Among 14 crystals of four elements, a crystal is sought whose bulk modulus is 192.7 GPa, within 6.0 GPa. Each candidate is calculated in turn with SevenNet-0, using SevenNet.

From earlier calculations, the candidates have the following values of volume per atom.

| candidate | volume per atom (Å³) |
|---|---|
| MnFe2CoB2 (Cm) | 8.888 |
| CaMnIrP2 (I-4m2) | 15.392 |
| ZrHf2CN (R3m) | 14.977 |
| Na3Ti2CoO6 (C2/m) | 10.827 |
| MnCr4FeS8 (F-43m) | 17.899 |
| CoNiAsP (P3m1) | 13.046 |
| Cs4TiGeCl12 (R-3m) | 33.101 |
| AlGaSbP (P3m1) | 24.600 |
| SiSn2PbO8 (P2) | 11.618 |
| Ti3TaAl6Ni2 (P2/m) | 15.010 |
| LiZn5O3F5 (R3m) | 11.970 |
| Al2CuIrRu2 (P4/mmm) | 13.659 |
| YAl2GaO6 (R3) | 10.354 |
| Sr2TiCrO6 (P4/mmm) | 11.965 |

Within crystals of four elements, earlier data show that crystals with a larger volume per atom mostly have a lower bulk modulus. This is used to direct the search. The first candidate is Na3Ti2CoO6, whose bulk modulus comes out as 99.8 GPa. Since the result is too low, MnFe2CoB2 is chosen next for its smaller volume per atom of 8.888 Å³. The result is 188.8 GPa. The crystal therefore meets the requirement, and the search stops after two runs.